## Search among crystals of two elements for a crystal with a given density

Using VASP 6.6.1 with optB88-vdW, I determine which of 12 crystals of two elements has a density of 8.05 g/cm³, to within 0.40 g/cm³, by calculating one candidate after another.

I use the known mean atomic mass of each candidate, given in this table:

| candidate | mean atomic mass (u) |
|---|---|
| AlIr (CsCl type) | 109.6 |
| Sn7C (P-43m) | 105.4 |
| Al5Ag (P4/mmm) | 40.5 |
| CoGe2 (fluorite) | 68.1 |
| Fe3As (Cu3Au type) | 60.6 |
| K3Bi (Fm-3m) | 81.6 |
| Al3Cu (C2/m) | 36.1 |
| Al3Cu (Cu3Au type) | 36.1 |
| HfN (rock salt) | 96.2 |
| AlW (P4/mmm) | 105.4 |
| PdTe2 (Pa-3) | 120.5 |
| Zr3Cu (Cu3Au type) | 84.3 |

For crystals of two elements, earlier results show the mean atomic mass and the density mostly rising together: a higher mean atomic mass, a higher density. I choose the candidates with this in mind.

I begin with Sn7C and obtain a density of 5.69 g/cm³.

Since the result falls short of the target, I choose PdTe2, with a higher mean atomic mass of 120.5 u. It yields 7.97 g/cm³.

With this crystal the target is met, and I end the search after two runs.